## Locating a crystal of specified minimum direct gap among crystals of four elements

Which of 11 crystals of four elements has a minimum direct gap of 4.080 eV, within 0.100 eV? The minimum direct gap is calculated for one candidate at a time with LDA in VASP.

The table below lists the mean nearest-neighbour distance for each candidate, taken from earlier calculations.

| candidate | mean nearest-neighbour distance (Å) |
|---|---|
| Sr2ZrTiO6 (Fm-3m) | 2.12 |
| Ga3In2As3P2 (R3m) | 2.43 |
| Sr3ZrHf2O9 (P4/mmm) | 2.20 |
| LaYAl2O6 (Imm2) | 1.96 |
| LaMgScO4 (I4mm) | 1.96 |
| Ba2LaTaO6 (C2/m) | 2.15 |
| Zn3Cd2Te4Se (Imm2) | 2.61 |
| ScAlGaN3 (P3m1) | 2.09 |
| MgCdW2O8 (P2) | 1.89 |
| Al4TeSe2S (R3m) | 2.46 |
| Ba2TiSi2O8 (P4bm) | 1.78 |

Earlier results for crystals of four elements show that those with a larger mean nearest-neighbour distance mostly have a smaller minimum direct gap. This guides the choice of candidate. The first calculation, for ScAlGaN3, yields 1.901 eV. The result falls short of the target. The next candidate is therefore Ba2TiSi2O8, whose mean nearest-neighbour distance is smaller at 1.78 Å, and it yields 4.058 eV. The result falls within the tolerance of the target, so this is the crystal being sought.